**Target band gap for BaF2 (fluorite): search over biaxial strain in the (110) plane**

Task: find the biaxial strain in the (110) plane at which the band gap of BaF2 (fluorite) reaches 6.645 eV, within 0.004 eV. Each run calculates the band gap with PBE in VASP. Only the settings -3, -2, -1 and 0 % are available for runs.

Starting at 0 %, the result is 6.585 eV. Result of the first run, at the edge of the range: too low. The search therefore moves to the only side left and runs -1 %, obtaining 6.617 eV. A straight line through the last two runs reaches the target at about -1.9 %. The nearest available setting, -2 %, gives 6.645 eV. The tolerance is met, which completes the search after three runs.